**Screening crystals that contain tantalum for a target formation energy**

The aim is to find which of 12 crystals that contain tantalum has a formation energy of −1.004 eV/atom, within 0.090 eV/atom. The formation energy is calculated for one candidate at a time with PBE in Quantum ESPRESSO. The table lists the mean nearest-neighbour distance of each candidate, taken from earlier calculations.

| candidate | structure | mean nearest-neighbour distance (Å) |
|---|---|---|
| TaNbPC | P-6m2 | 2.330 |
| Ta2O5 | Pmmn | 1.930 |
| TaFeSb | half-Heusler | 2.578 |
| TaCoIrRu | Pmmm | 2.692 |
| Ta2CN | Pmm2 | 2.242 |
| ZrTaSi2 | Pmm2 | 2.672 |
| TaW2C3 | P-6m2 | 2.211 |
| ZrTaN2 | P3m1 | 2.040 |
| TiTaN2 | P-6m2 | 2.190 |
| Li2TaVO6 | P4/m | 1.987 |
| TaMo7N8 | P3m1 | 2.165 |
| TaNbCN | P-6 | 2.109 |

To steer the search, the trend from earlier results for crystals that contain tantalum is used. Where the mean nearest-neighbour distance is larger, the formation energy is mostly higher as well. The first calculation, for Ta2O5, yields a formation energy of −2.838 eV/atom. The value falls short of the target, so the search moves to a larger mean nearest-neighbour distance. TaNbPC, at 2.330 Å, gives −0.140 eV/atom. Joining the two most recent results by a straight line indicates a mean nearest-neighbour distance of about 2.202 Å. Among those left, TaW2C3 (2.211 Å) lies nearest and gives −0.217 eV/atom. Above target. Next is Li2TaVO6, chosen for its smaller mean nearest-neighbour distance (1.987 Å), with the result −2.359 eV/atom. On a linear estimate, the target corresponds to a mean nearest-neighbour distance of about 2.129 Å. Among the candidates not yet tried, TaNbCN is closest with 2.109 Å. Its result is −0.713 eV/atom. Fitting a straight line to the last two points gives a target mean nearest-neighbour distance near 2.087 Å. ZrTaN2, with 2.040 Å, is the nearest candidate left and gives −0.972 eV/atom. With this result the target of −1.004 eV/atom is met, and the search stops after six runs.